### Screening of crystals of three elements for a target effective electron mass

Of 9 crystals of three elements, one is sought whose effective electron mass comes to 0.30 mₑ, within 0.02 mₑ. Each candidate is calculated in turn with GLLB-SC in GPAW 26.7.0. The geometries used here had been relaxed with r2SCAN. The minimum direct gap of each candidate is known from earlier calculations and is listed below.

| candidate | structure | minimum direct gap (eV) |
|---|---|---|
| Zn4TeS3 | Cm | 1.721 |
| AlGa3P4 | P3m1 | 2.490 |
| Zr3SiO8 | P-43m | 7.042 |
| Ga2GeS | I-42d | 1.439 |
| SrSnO3 | Pnma | 4.054 |
| Cd5HgS6 | P3m1 | 1.650 |
| Si3Sn3N8 | P-6 | 3.006 |
| YAl3O6 | R3 | 8.604 |
| KBrO3 | R3m | 5.772 |

Earlier results for crystals of three elements show that those with a larger minimum direct gap mostly have a larger effective electron mass. This guides the choice among the candidates.

Starting with Cd5HgS6, the result is 0.15 mₑ. The result is too low. A crystal with a larger minimum direct gap follows, Zn4TeS3 at 1.721 eV, and gives 0.19 mₑ. Since the value lies below the target, AlGa3P4 is chosen next for its larger minimum direct gap of 2.490 eV. It yields 0.31 mₑ. Its result meets the target of 0.30 mₑ within the tolerance, and the search among the crystals ends.